Calculations with PBE in VASP 6.6.1 serve to find the biaxial strain in the (0001) plane at which the volume per atom of PtRu4 (P-3m1) equals 13.798 Å³ within 0.030 Å³. Runs could be performed at -3, -2, -1 and 0 % and at no other settings.

Starting at 0 %, the result is 14.155 Å³. It is known that stretching a crystal usually gives it more volume. As the current value is too high, the next run uses -1 % and gives 13.977 Å³. By a linear estimate from the last two runs, the target lies at about -2.0 %. The nearest setting, -2 %, yields 13.791 Å³. The search thus ends after three runs, the target of 13.798 Å³ being met within the tolerance.